Among 11 crystals of space group Pmm2, the search looks for a Young's modulus of 88.2 GPa, allowing 10.0 GPa. Each candidate is calculated separately with MACE-MPA-0 in MACE 0.3.16.

Previous calculations provide the following volume per atom for the candidates.

```
candidate	volume per atom (Å³)
FeNi6Pt	11.7
Ni3Au3Sn2	16.4
Ag12Sn3Sb	19.6
Rh5Re3	14.3
SrHgPCl	30.2
Ti2CuPd	15.0
Si2Ge3Pb2C	22.8
AlGe2Sn	21.3
CrMo7N8	9.8
TiAl3	16.1
Zn6Te2SeS3	23.8
```

Previous results on crystals of space group Pmm2 indicate that the Young's modulus is mostly lower when the volume per atom is larger. This trend directs the search.

Run 1: FeNi6Pt, with a Young's modulus of 215.8 GPa. Too high. A crystal with a larger volume per atom is chosen, Ni3Au3Sn2 (16.4 Å³), and gives 44.0 GPa. A straight line through the last two results puts the target at a volume per atom of about 15.2 Å³. Of the remaining candidates, Ti2CuPd comes nearest (15.0 Å³) and gives 88.6 GPa. The crystal meets the criterion, so no further candidate is needed. Total: three runs.